# Using the pressure to reach a target mean nearest-neighbour distance for NiPd3Ge4 (Pm)

In this example, the question is at which pressure the mean nearest-neighbour distance of NiPd3Ge4 (Pm) reaches 2.4315 Å, within 0.0020 Å. To answer it, we run calculations with PET-OMat-S in UPET. Keep in mind that runs can only be done at the following settings: 0, 2.5, 5, 7.5 and 10 GPa.

Starting at 0 GPa, the result is 2.4739 Å.

So far the value is too high. Since pressure usually brings the atoms closer together, the next setting should lie on the side this points to, so we try 2.5 GPa. It gives 2.4619 Å.

A straight line through the last two runs reaches the target at about 8.8 GPa. The nearest available setting is 10 GPa, which gives 2.4315 Å.

That is within the tolerance of the target, so the search is finished.